Our task is to locate the strain along [100] under uniaxial stress that brings the density of states near the Fermi level of MnGaNi2 (I4/mmm) to 0.453 states/eV per atom, within 0.007 states/eV per atom, by means of PBEsol calculations in the unnamed plane-wave code. The search is restricted to the settings at which runs can be performed, namely -3, -1.5, 0, +1.5 and +3 %.

Starting at +3 %, we obtain 0.550 states/eV per atom. The first run was made at the extreme setting, and the value obtained is too high. Only settings on one side remain, so +1.5 % is taken next. It gives 0.489 states/eV per atom. A linear estimate from the last two results places the target near +0.6 %. We therefore run at 0 %, the nearest setting available, and obtain 0.451 states/eV per atom. The result is within the tolerance, so the target of 0.453 states/eV per atom is met and no further runs are needed.